A worked example: screening crystals of three elements by minimum direct gap

Which of these 9 crystals of three elements has a minimum direct gap of 1.59 eV, to within 0.20 eV? To find out, we calculate the minimum direct gap for one candidate at a time, using r2SCAN+D3(BJ)-ATM in the unnamed code. Here are the candidates together with their volumes per atom, taken from earlier calculations.

<table>
<tr><th>candidate</th><th>structure</th><th>volume per atom (Å³)</th></tr>
<tr><td>AsPO4</td><td>Cmcm</td><td>12.0</td></tr>
<tr><td>HfSiO4</td><td>P-6m2</td><td>22.9</td></tr>
<tr><td>In4SbP3</td><td>P-43m</td><td>27.6</td></tr>
<tr><td>ScAlO3</td><td>R3c</td><td>9.7</td></tr>
<tr><td>Mo4Te3Se5</td><td>Pm</td><td>22.8</td></tr>
<tr><td>Si3GeO8</td><td>Cmmm</td><td>8.1</td></tr>
<tr><td>MgSiO3</td><td>Cmcm</td><td>8.1</td></tr>
<tr><td>LaTaO4</td><td>P2/c</td><td>13.7</td></tr>
<tr><td>HfSi3O8</td><td>P2/m</td><td>8.9</td></tr>
</table>

Earlier results for crystals of three elements show that those with a larger volume per atom mostly have a smaller minimum direct gap. We can use this to guide our choice among the candidates.

Our first choice is HfSi3O8, and the calculation gives 2.28 eV. Since the value exceeds the target, the next candidate should have a larger volume per atom. The calculation for AsPO4, whose volume per atom is 12.0 Å³, gives 1.73 eV. We can stop here: this crystal meets the target of 1.59 eV.